Which of these 12 crystals that contain lead has a maximum zone-centre phonon frequency without LO shift of 230.2 cm⁻¹, within 20.0 cm⁻¹? We calculate the maximum zone-centre phonon frequency without LO shift one candidate at a time with MACE-MPA-0 in MACE. The table shows the mean nearest-neighbour distance of every candidate, taken from earlier calculations.

```
candidate   structure  mean nearest-neighbour distance (Å)
GeSn2Pb3         Imm2                                 2.81
BaSrHfPbO6      F-43m                                 2.26
Cd2PbS3         P-3m1                                 2.79
Sr2HfPbO6       Fm-3m                                 2.25
PbSb2O6          R-3m                                 2.07
Hf2SnPb3O9     P4/mmm                                 2.24
GeSn2Pb3           Cm                                 2.78
Mg2PbP2         P-4m2                                 2.73
Si4Ge2PbC3       P3m1                                 2.15
SiGe2PbTe5         Cm                                 2.76
HfRuPb2O6        I4mm                                 2.17
TiAl2PbO6       I-42m                                 1.99
```

In earlier results for crystals that contain lead, the maximum zone-centre phonon frequency without LO shift was mostly lower where the mean nearest-neighbour distance was larger. This tells us which candidate to try next.

Starting with TiAl2PbO6, we get 737.8 cm⁻¹. Above the target, so a larger mean nearest-neighbour distance is next: Mg2PbP2 with 2.73 Å. Result: 247.1 cm⁻¹. This is the crystal we were after, found after two runs.